### Ionisation energy across films that contain gallium: locating a target value

The candidates are 11 films that contain gallium, and the target is an ionisation energy of 8.13 eV, within 0.10 eV. Calculations with HSE06@PBE in GPAW treat them one at a time. The crystal structures had been relaxed beforehand with LDA. Values of the band gap, known from earlier calculations, are given for each candidate in the table below.

```
candidate,crystal structure,film,band gap (eV)
GaIn2AsP2(010),Imm2,12.2 Å,1.7
AlGa2P3(11-20),P3m1,5.7 Å,1.1
GaP(10-10),wurtzite,13.2 Å,2.0
GaAl3As4(010),Cm,8.0 Å,2.3
BeGaAgS3(100),P-1,14.6 Å,1.6
Al2GaP3(11-20),P3m1,7.7 Å,2.0
GaPO4(110),C222_1,9.7 Å,6.0
Ga2O3(100),C2/m,11.8 Å,4.2
AlGaO3(100),C2/m,17.3 Å,5.2
AlGa4As5(010),Cm,4.0 Å,2.3
AlGa2Sb3(11-20),P3m1,8.6 Å,1.1
```

Earlier results for films that contain gallium show that those with a larger band gap mostly have a higher ionisation energy, and this guides the choice of candidates.

Calculation starts with AlGa2Sb3(11-20), whose ionisation energy comes out at 4.93 eV. With the result below the target, the search moves to a larger band gap and takes AlGaO3(100) (5.2 eV), which gives 8.10 eV. This is the crystal that matches 8.13 eV, found after two runs.